At which share of B replaced by C does the distance to the site's neighbours of ThTiB4 (Cmmm) come to 1.865 Å, within a tolerance of 0.001 Å? This is established through calculations with PET-MAD-S 1.6 using UPET. For this purpose, computations are limited to the values 0, 3.12, 6.25 and 12.5 %.

The first run, at 0 %, gives 1.897 Å. The search began at the edge of the range of settings, where the computed value proved too high. All remaining candidates lie on a single side, and among them 3.12 % is examined next, with a result of 1.867 Å.

The last step went in the right direction but not far enough. The next run is therefore made at 6.25 %, further along, and gives 1.865 Å. The value falls within the accepted tolerance, which brings the search to an end after three runs.

The table that follows lists each run in the order in which it was made.

| share replaced (%) | mean distance to neighbours (Å) |
|---|---|
| 0 | 1.897 |
| 3.12 | 1.867 |
| 6.25 | 1.865 |